Using PET-OMat-S in UPET, we search 9 crystals that contain oxygen for one with an elastic constant C13 of 36.5 GPa, allowing a deviation of 4.0 GPa. Candidates are calculated one at a time.

The volume per atom of each candidate is known from earlier calculations and is listed below.

```
candidate  structure  volume per atom (Å³)
TiFeBi2O6        R-3                13.034
TiVO4          I-4m2                11.607
MnPtO3           R3c                11.511
ReWO6         P4/mmm                14.015
ReTcO6        P4/mmm                13.396
Ba3CaP2O      P4/mmm                34.779
CdCo3O4         P3m1                13.422
CdCoO2        P4/mmm                12.027
SrRuNO2       P4/mmm                12.426
```

We can narrow the search with a trend seen in earlier results for crystals that contain oxygen: those with a larger volume per atom mostly have a lower elastic constant C13.

We begin with TiFeBi2O6. Its elastic constant C13 comes out as 52.1 GPa. The value lies above the target. We therefore choose a crystal with a larger volume per atom, namely ReWO6 (14.015 Å³), which gives 37.7 GPa. With a result this close to 36.5 GPa, this crystal is the answer, found after two runs.